## Finding the pressure that gives LiAlO2 (R-3m) its wanted lattice parameter c

The task: find the pressure that gives LiAlO2 (R-3m) a lattice parameter c of 14.09 Å, within 0.03 Å. We use PBE in Quantum ESPRESSO. The available runs use 0, 3, 6 and 12 GPa, and nothing lies in between.

The search begins at 12 GPa, which gives 13.84 Å.

The current result is too low. Since pressure usually shortens the lattice parameters, the next run moves to 6 GPa, which gives 14.08 Å.

This lies within the tolerance, so the search stops after two runs.